The task is to find the pressure at which HgMo4Pb (C2/m) has a volume per atom of 17.09 Å³, within 0.05 Å³. Calculations with vdW-DF-C09, run in SIESTA, provide the answer. The available runs cover 0, 3, 6 and 12 GPa and nothing in between.

The first run, at 0 GPa, gives 17.34 Å³. The value so far is too high. Since pressure lowers the volume per atom, the next setting to try is 3 GPa, which gives 17.08 Å³. This lies close enough to the target to end the search.